The target is a mean nearest-neighbour distance of 1.937 Å for TiGeO4 (Pmmm), with an accepted deviation of 0.001 Å. The required strain along [100] under uniaxial stress is found from a series of PBE calculations in VASP. Runs are possible at the following settings only: -2, -1, 0, +1 and +2 %.

The initial setting is 0 %, for which the calculation gives 1.930 Å.

The next setting is +1 %, since the value so far is too low and stretching a crystal usually moves its atoms apart. The run with +1 % returns 1.937 Å. This is within the tolerance around the target of 1.937 Å, and the search is ended after two runs.